# Locating the wanted phonon-limited resistivity at 300 K among crystals of the CdI2 type

The search covers 9 crystals of the CdI2 type and looks for a phonon-limited resistivity at 300 K of 25.63 μΩ cm within 0.80 μΩ cm. Each candidate is calculated in turn with r2SCAN in the unnamed plane-wave code.

Earlier calculations give the Fermi velocity of each candidate:

| candidate | mean Fermi velocity (×10⁵ m/s) |
|---|---|
| Al2Cu | 9.8 |
| NiTe2 | 5.5 |
| Hf2C | 3.6 |
| TaW2 | 7.4 |
| CuPt2 | 4.9 |
| Cu2Ir | 4.3 |
| Ta2Si | 4.9 |
| TiW2 | 3.8 |
| RhRu2 | 5.6 |

Within crystals of the CdI2 type, candidates with a higher Fermi velocity have mostly shown a lower phonon-limited resistivity at 300 K in earlier results, which directs the selection.

First, Cu2Ir is calculated. Its phonon-limited resistivity at 300 K is 9.78 μΩ cm.

This is too low, so the next candidate has a lower Fermi velocity: Hf2C, with 3.6 ×10⁵ m/s. It gives 25.93 μΩ cm.

The search stops here, since this crystal matches 25.63 μΩ cm.